## Number of layers needed for a given minimum direct gap in GaInSe2 (R3m)

Search over number of layers for GaInSe2 (R3m). Target minimum direct gap: 1.041 eV ± 0.060 eV. Method SCAN, program VASP 6.6.1. Geometry came from a prior PBE+D3(BJ) relaxation. The grid of settings is fixed at 1, 2, 3 and 4 layers, so every run has to use one of these.

The starting run, at 4 layers, yields 0.787 eV. Starting at an end of the range gave a value that was too low. That leaves settings on one side only. The next run uses 2 layers and gives 1.349 eV. Target bracketed by 2 layers and 4 layers. At 3 layers, in between, the result is 1.025 eV. This result is close enough to 1.041 eV, and the search ends.